**Screening crystals that contain arsenic for a desired density**

The aim is to find, among 9 crystals that contain arsenic, one with a density of 3.72 g/cm³ within 0.30 g/cm³. Candidates are calculated one at a time with PBE in VASP. Each candidate's mean atomic mass is known beforehand and given in the table.

| candidate | structure | mean atomic mass (u) |
|---|---|---|
| MgIr3As | Pm-3m | 135.18 |
| Sn2As2Te | P-4m2 | 102.97 |
| Si3As | Im-3m | 39.79 |
| Ga2AsP | P3m1 | 61.34 |
| AlAs2 | I4/mmm | 58.94 |
| Sn5As3 | Pm-3m | 102.29 |
| Cd2As | antifluorite | 99.91 |
| B2AsH2 | Fmmm | 19.71 |
| Pt2As | Pnnm | 155.03 |

Among crystals that contain arsenic, a higher mean atomic mass has in earlier results mostly gone with a higher density. The search makes use of this.

The first candidate is Sn2As2Te, whose density comes out as 5.58 g/cm³. As the value is above the target, Cd2As is tried next, having a lower mean atomic mass (99.91 u). It yields 6.50 g/cm³. Contrary to expectation, the result for Cd2As moved away from the target. This shows that the mean atomic mass alone is not decisive. The search proceeds. Since the result is too high, Ga2AsP is chosen next for its lower mean atomic mass of 61.34 u. The result is 4.57 g/cm³. A linear estimate places the target at a mean atomic mass of about 44.35 u. Among the remaining candidates, Si3As is nearest with 39.79 u, and its result is 3.86 g/cm³. This crystal is the one sought, and the search ends here.